Screening crystals that contain copper for a set Debye temperature

Candidate by candidate, SevenNet-l3i5 calculations in SevenNet test 11 crystals that contain copper for a Debye temperature within 8.00 K of 79.00 K. The search can draw on the mean atomic mass, known for all candidates and listed below.

| candidate | mean atomic mass (u) |
|---|---|
| TiCdCu2Se4 (I-42m) | 75.4 |
| Mg4GaCuO6 (P2/m) | 27.2 |
| AlCuIrRu (P4mm) | 96.0 |
| Sr2NiCuAs2 (P-6m2) | 74.6 |
| AlCoCu (half-Heusler) | 49.8 |
| CuPtSb (half-Heusler) | 126.8 |
| Cu2AgPt (R3m) | 107.5 |
| NaNb2CuO6 (R3) | 36.8 |
| GaCuHg2S4 (Aem2) | 82.8 |
| AlCuPt2 (I-4m2) | 120.2 |
| ZnCu2SiO4 (P-3m1) | 35.6 |

Earlier data on crystals that contain copper suggest that the mean atomic mass and the Debye temperature move apart: a higher mean atomic mass mostly comes with a lower Debye temperature. The choice of candidates follows this.

AlCoCu goes first, with a Debye temperature of 241.89 K. Since the value lies above the target, we choose AlCuIrRu for its higher mean atomic mass, 96.0 u. Its result is 327.17 K. Against expectation, AlCuIrRu takes the result further from the target. The mean atomic mass clearly does not settle everything, and the search goes on. To bring the value down, we try CuPtSb, with a mean atomic mass of 126.8 u, which is higher. It returns 76.16 K. With that, the search finds its crystal and ends.